InN (zinc blende): setting the minimum direct gap by changing the thickness of a film with (110) faces

For InN (zinc blende), the thickness of a film with (110) faces is changed until the minimum direct gap is 0.67 eV, within 0.01 eV. All runs are done with PBEsol in GPAW 26.7.0. Only the values 5.3, 7.1, 8.8 and 10.6 Å can be sampled in the calculations.

The starting point is 5.3 Å. It gives 0.75 eV. Run one used the outermost setting, and the value came out too high. The remaining settings are all on one side. The search moved to 8.8 Å. This run gave 0.52 eV. The target lies between the results at 5.3 Å and 8.8 Å. The next run is at 7.1 Å, between the two. It gives 0.66 eV. This value is close enough to the target. The search is complete after three runs.